# Identification of a crystal with a given band gap among crystals that contain tin

The search concerned 8 crystals that contain tin. A band gap of 3.059 eV, with a tolerance of 0.100 eV, was to be found, and the candidates were calculated one at a time at the TASK level with GPAW. Structural relaxation had been performed with r2SCAN before the calculations reported here.

Known values of the mean atomic mass for the candidates are listed as follows.

| candidate | mean atomic mass (u) |
|---|---|
| MgGeSnO5 (Amm2) | 36.95 |
| SrSn2PbO6 (Fm-3m) | 62.82 |
| Cu2HgSnS4 (I-42m) | 71.83 |
| Hf2SiSnO8 (I-4m2) | 52.65 |
| ZrPdSn (half-Heusler) | 105.45 |
| Ga2CdSnAs4 (I-42m) | 83.78 |
| K2SnCl6 (P2_1/c) | 45.51 |
| SnO2 (Pbcn) | 50.24 |

Among crystals that contain tin, a higher mean atomic mass has mostly been found together with a smaller band gap in earlier results. The choice of the next candidate is guided by this.

The first candidate was Ga2CdSnAs4, for which a band gap of 0.711 eV was obtained. The value falls short of the target. Accordingly, Hf2SiSnO8, whose mean atomic mass is lower at 52.65 u, was calculated next and yielded 5.204 eV. A linear estimate from the last two results placed the target at a mean atomic mass of about 67.51 u. The nearest candidate left was Cu2HgSnS4 (71.83 u), which gave 0.332 eV. Drawing a straight line through the previous two results pointed to a mean atomic mass of about 61.09 u. Among those left, SrSn2PbO6 (62.82 u) was closest. Its result was 3.022 eV. The target of 3.059 eV is thus met within the tolerance, and the search is concluded after four runs.